Here it is shown how one of 8 crystals of space group P2_1/m can be found with a minimum direct gap within 0.10 eV of 1.06 eV. Each calculation is made with PBE+D3(BJ) in the unnamed plane-wave code and covers a single candidate. From earlier calculations, the mean nearest-neighbour distance is already available for every candidate. These values are shown below.

\begin{tabular}{lr}
\hline
candidate & mean nearest-neighbour distance (Å) \\
\hline
BiSbTe2Se & 2.902 \\
ZnSnO2 & 2.050 \\
BiSbS3 & 2.666 \\
Ta2O5 & 1.859 \\
CdSnO2 & 2.134 \\
V2O5 & 1.699 \\
Nb2O5 & 1.843 \\
ZnSn2O3 & 2.082 \\
\hline
\end{tabular}

In earlier results for crystals of space group P2_1/m, crystals with a larger mean nearest-neighbour distance mostly showed a smaller minimum direct gap. Candidates are therefore picked with this trend in mind.

First, BiSbTe2Se is calculated, and a value of 0.30 eV is found. A smaller mean nearest-neighbour distance should bring the value up, so BiSbS3 is chosen, with 2.666 Å. Its result is 0.49 eV. The next candidate is chosen with a straight line through the last two results, which meets the target at a mean nearest-neighbour distance of about 1.958 Å. This is closest to ZnSnO2 (2.050 Å), which gives 1.51 eV. The result lies above the target. For this reason CdSnO2 is taken next, as its mean nearest-neighbour distance is larger (2.134 Å). A value of 1.02 eV is obtained. This result lies within the tolerance, and the search among the crystals is stopped here after four runs.